Matching a wanted ionisation energy among films with (11-20) faces

Can one of 11 films with (11-20) faces reach an ionisation energy of 4.62 eV? A match within 0.06 eV counts. We test candidates one after another with revPBE, run in GPAW 26.7.0. The atom positions and cell shapes come from an earlier relaxation with PBEsol.

Earlier calculations give the band gap of each candidate. The table lists them.

| candidate | crystal structure | film | band gap (eV) |
|---|---|---|---|
| ZnHgS2(11-20) | P3m1 | 7.9 Å | 1.69 |
| MgZn2CdS4(11-20) | P3m1 | 3.9 Å | 3.19 |
| Ga2SbAs(11-20) | R3m | 4.2 Å | 1.36 |
| Zn2PI(11-20) | R3m | 8.1 Å | 2.06 |
| CsRbSnF6(11-20) | P3m1 | 12.4 Å | 4.98 |
| Al2GaP3(11-20) | P3m1 | 7.7 Å | 1.38 |
| MgCd2AsP(11-20) | P3m1 | 8.4 Å | 0.22 |
| ZnHgSe2(11-20) | P3m1 | 6.2 Å | 1.64 |
| CdPbSeS(11-20) | R3m | 8.1 Å | 1.32 |
| Ga2InSbP2(11-20) | P3m1 | 8.1 Å | 0.91 |
| Al2SbP(11-20) | P3m1 | 8.2 Å | 1.29 |

Earlier results give a useful hint, at least for films with (11-20) faces. The band gaps and ionisation energies mostly move together. So a candidate with a larger band gap likely has a higher ionisation energy.

For CsRbSnF6(11-20), the first candidate, the ionisation energy is 7.71 eV. That is too high. So the next crystal should have a smaller band gap. We pick Ga2InSbP2(11-20), with 0.91 eV. It gives 4.64 eV. So the search has found its crystal. It took two runs.